Among 12 sheets that contain bismuth, we look for a minimum direct gap of 2.80 eV within 0.08 eV. Candidates are run one after another, with PBEsol in Quantum ESPRESSO. Earlier calculations provide the following values of mean nearest-neighbour distance for the candidates.

| candidate | mean nearest-neighbour distance (Å) |
|---|---|
| Bi2S3 | 2.77 |
| BiSbTe3 | 3.01 |
| LiBiCl4 | 2.63 |
| NaBiCl4 | 2.71 |
| BiClO | 2.55 |
| BiSbTe2S | 2.91 |
| BiSbSe3 | 2.80 |
| KBiCl4 | 2.76 |
| Bi2Se3 | 2.89 |
| SrBi2Te4 | 3.14 |
| Bi2Te2Se | 3.04 |
| PbBi2Te4 | 3.11 |

For sheets that contain bismuth, those with a larger mean nearest-neighbour distance mostly have a smaller minimum direct gap. We use this to choose the next candidate.

First candidate: SrBi2Te4, with 1.31 eV. The value is below the target. We move to a smaller mean nearest-neighbour distance and try BiSbSe3 (2.80 Å), which gives 1.03 eV. BiSbSe3 goes the wrong way, against the rule of thumb. The mean nearest-neighbour distance alone does not decide the result. Since the result is too low, the next candidate has a smaller mean nearest-neighbour distance: BiClO, at 2.55 Å, giving 3.40 eV. A line through the last two points suggests a mean nearest-neighbour distance of roughly 2.61 Å. Among those left, LiBiCl4 is closest at 2.63 Å and gives 3.10 eV. From the last two results, a straight line gives about 2.71 Å for the mean nearest-neighbour distance. We take NaBiCl4 (2.71 Å) and get 2.99 eV. Since the result is too high, the next candidate has a larger mean nearest-neighbour distance: KBiCl4, at 2.76 Å, giving 2.84 eV. This crystal fits, and the search is done after six runs.